For NiPdSi (P-62m), the mean nearest-neighbour distance is to be brought to 2.3348 Å, within 0.0010 Å, by choosing the strain along [0001] under uniaxial stress. Calculations with PBEsol in VASP at different settings settle the question. Calculations are available only at 0, +1.5, +3 and +4.5 %, so the answer has to be chosen from among these settings.

At 0 %, the first run gives a value of 2.3549 Å. We started at one end of the available settings, and the value there is too high. Only the settings on the opposite side can help, so the next run uses +3 % and yields 2.3409 Å. Taking the last two runs as points on a straight line puts the target at roughly +4.3 %. Running at +4.5 %, as near to that as the settings allow, gives 2.3347 Å. With this result inside the tolerance, the search is finished.